The search described below seeks the strain along a shortest lattice vector under uniaxial stress at which InS (single layer) has an ionisation energy of 6.646 eV, within 0.007 eV, with every run done with r2SCAN+D3(BJ) in GPAW. Each structure entered these calculations after a prior relaxation with PBEsol. Runs are available at 0, +1.5, +3 and +4.5 % and at no other settings, which means the setting in question can only be one of these.

Starting at 0 %, the calculation gives 6.687 eV. With the first run placed at an extreme setting and its result too high, the remaining choices all lay on one side of it. The search therefore continued with +1.5 %, and the result there was 6.642 eV. This lies within the tolerance, so the search ends here after two runs. Interpolated between the runs, the setting for exactly 6.646 eV comes to about +1.37 %.